Finding the biaxial strain in the (111) plane at which C (diamond) reaches a target volume per atom

At which biaxial strain in the (111) plane does the volume per atom of C (diamond) reach 5.37 Å³, within 0.03 Å³? Calculations with PET-MAD-S 1.6 in UPET 0.3.1 are used to find it. Calculations are limited to -2.4, -1.2, 0, +1.2 and +2.4 %.

Run 1, at 0 %: 5.62 Å³. Because stretching a crystal usually gives it more volume, a value that is too high calls for a move toward -1.2 %. That run gives 5.50 Å³. The last two results, joined by a straight line, reach the target at about -2.5 %. At -2.4 %, the nearest available setting, the result is 5.37 Å³. That meets the target of 5.37 Å³. Search complete.